Targeting a given density within crystals of space group Pm that contain germanium

The candidates are 12 crystals of space group Pm that contain germanium, and the target is a density of 4.33 g/cm³, within 0.10 g/cm³. Calculations with PET-OMAD-S in UPET 0.3.1 treat them one at a time. For all candidates, the mean atomic mass is available beforehand:

```
candidate    mean atomic mass (u)
Ti2Mo2Si3Ge                    56
SiGeSnPb                      107
Ni4SiGe3                       60
Hf3Si5Ge4C4                    63
ZrSi4GeN8                      28
ZrTi3Si3Ge                     49
Ti3NbSi3Ge                     49
HfSi4GeN8                      34
SiGeSn4N8                      49
Ti3VSi3Ge                      44
WSiGe                          95
Ti3TaSi3Ge                     60
```

For crystals of space group Pm that contain germanium, earlier results link a higher mean atomic mass with a higher density in most cases, which indicates where to look next.

The first candidate is Hf3Si5Ge4C4, with a density of 7.21 g/cm³. With the result above the target, the search moves to a lower mean atomic mass and takes ZrSi4GeN8 (28 u), which gives 3.88 g/cm³. Following a straight line through the two latest results, the target lies at a mean atomic mass near 33 u, so HfSi4GeN8 (34 u), the nearest remaining candidate, is tried and gives 4.79 g/cm³. At this point the search is closed without a result. Its guiding rule and the values obtained so far require mean atomic mass between 28 u and 34 u. The untried candidates all lie outside this window. The nearest computed value was ZrSi4GeN8's, at 3.88 g/cm³.